This entry seeks the pressure at which GaSb (zinc blende) has a linear thermal expansion coefficient at 300 K of 5.49 ×10⁻⁶/K. A deviation of 0.20 ×10⁻⁶/K is accepted. The runs use PBEsol in VASP 6.6.1. The permitted settings are 0, 1, 2, 3 and 4 GPa. Runs at other settings are not possible.

A first calculation at 0 GPa yields 6.41 ×10⁻⁶/K. The opening run used the extreme setting at one end. Its value lay above the target. The remaining candidates all lie on one side of it. Of these, 1 GPa comes next. It yields 5.40 ×10⁻⁶/K. The tolerance is met. The search is complete after two runs. The exact target of 5.49 ×10⁻⁶/K corresponds to roughly 0.91 GPa. This follows from interpolation between the runs.